Question: which of these 15 crystals that contain arsenic reaches a minimum direct gap of 1.8 eV, within 0.1 eV? We answer it with HSE06 in VASP 6.6.1, one candidate per run. We did not relax the structures with the same method. The relaxation was done before, with PBEsol.

Below is the mean atomic mass of each candidate. These values are already known.

| candidate | structure | mean atomic mass (u) |
|---|---|---|
| KAg2AsO4 | I-42m | 49 |
| Ga4SbAs3 | I-42m | 78 |
| MgCdAsCl | P3m1 | 62 |
| GaIn2As2P | P3m1 | 80 |
| Al3In2As3P2 | R3m | 60 |
| CdAs | Pbca | 94 |
| AlGa4As5 | I-4 | 68 |
| Al3Ga3AsP5 | P3m1 | 43 |
| AlAs | wurtzite | 51 |
| Al6As5P | Cm | 47 |
| Al4Ga2SbAs5 | P3m1 | 62 |
| AlBAsN | P3m1 | 32 |
| Li3As | P6/mmm | 24 |
| Ga4InSbAs4 | R3m | 82 |
| Ga2InAs3 | I-4m2 | 80 |

Earlier results for crystals that contain arsenic show a pattern. Those with a higher mean atomic mass mostly have a smaller minimum direct gap. This guides our choice.

The search begins with AlBAsN, which gives 1.2 eV. This falls short. We try Li3As, with a lower mean atomic mass of 24 u. It gives 1.9 eV. This matches the target of 1.8 eV. The search ends here.